# Crystals that contain lead: picking a crystal with the desired band gap

Among 11 crystals that contain lead, I looked for one with a band gap of 4.1 eV to within 0.2 eV, running HSE06@PBE in GPAW on one candidate after the other. These runs start from structures that had already been relaxed with PBE.

The table below gives the known mean atomic mass of each candidate.

| candidate | mean atomic mass (u) |
|---|---|
| SrSn2PbO6 (Pmm2) | 63 |
| PbF2 (Pnma) | 82 |
| Pb2TeSe (R-3m) | 155 |
| HfPbO3 (Pbam) | 87 |
| MoPb2O5 (C2/m) | 74 |
| Ge3Pb2C5 (C2) | 69 |
| SnPbTeS (C2/m) | 121 |
| PbGeO3 (R32) | 66 |
| SnPbTe2 (P4/mmm) | 145 |
| WMoPb2O8 (I-4) | 69 |
| Cd4PbSe5 (Imm2) | 105 |

Among crystals that contain lead, a higher mean atomic mass has mostly gone with a smaller band gap in earlier results, so the next candidate is chosen accordingly.

The search begins with SnPbTe2, which gives 0.4 eV. Too low. The next candidate is MoPb2O5, whose mean atomic mass is lower at 74 u, and it gives 4.2 eV. That result is within the tolerance of the target, so this is the crystal the search was after.